Adjusting biaxial strain in the (10-10) plane to reach a set volume per atom for Hf3SnO8 (P3m1)

At which biaxial strain in the (10-10) plane does the volume per atom of Hf3SnO8 (P3m1) come to 29.357 Å³, within 0.030 Å³? This is determined by calculations with PBEsol in VASP. The available settings are limited to -3, -2, -1 and 0 %, and no runs are possible in between.

The initial calculation is made at −3 % and returns 28.977 Å³.

The result so far is too low, and stretching a crystal usually gives it more volume. On that basis the search continues with −2 %, which returns 29.170 Å³.

The last two runs, joined by a straight line, point to roughly −1.0 %. Run at −1 %: 29.364 Å³.

This is within tolerance of the target, and the search ends.

Below is the complete list of runs, in the order in which they were performed.

| strain (%) | volume per atom (Å³) |
|---|---|
| −3 | 28.977 |
| −2 | 29.170 |
| −1 | 29.364 |